Task: find, among 9 films that contain oxygen, a crystal whose ionisation energy is 6.94 eV (tolerance 0.20 eV). Method: r2SCAN, program: unnamed code, one candidate per run. The geometries come from an earlier relaxation with PBEsol. The table gives the band gap of the candidates, taken from earlier calculations.

| candidate | crystal structure | film | band gap (eV) |
|---|---|---|---|
| Mg9Zn4Sn2O15(100) | – | 13 Å, Sn at the surface | 0.943 |
| TiNiO3(0001) | R-3 | 9.0 Å | 1.380 |
| ScInO3(11-20) | R3c | 8.1 Å | 2.574 |
| NiWO4(001) | P2/c | 9.8 Å | 1.595 |
| CuBiTeO(100) | P4/nmm | 8.0 Å | 0.243 |
| NbVO4(110) | I4_1md | 4.7 Å | 0.598 |
| Li2VAlO4(100) | – | 10 Å, V at the surface | 0.908 |
| HfVO4(100) | P2_1 | 4.8 Å | 0.793 |
| HfGeO4(001) | I4_1/a | 10.5 Å | 4.426 |

In earlier results for films that contain oxygen, the band gap and the ionisation energy mostly rise together: a larger band gap, a higher ionisation energy. This trend guides the search among the candidates. We start with Li2VAlO4(100). The result is 3.07 eV. The value is below the target. The next candidate, HfGeO4(001), has a larger band gap of 4.426 eV and yields 7.91 eV. The last result is too high, so the next candidate has a smaller band gap: ScInO3(11-20), with 2.574 eV. It gives 6.83 eV. The tolerance is met, and the search ends with this crystal.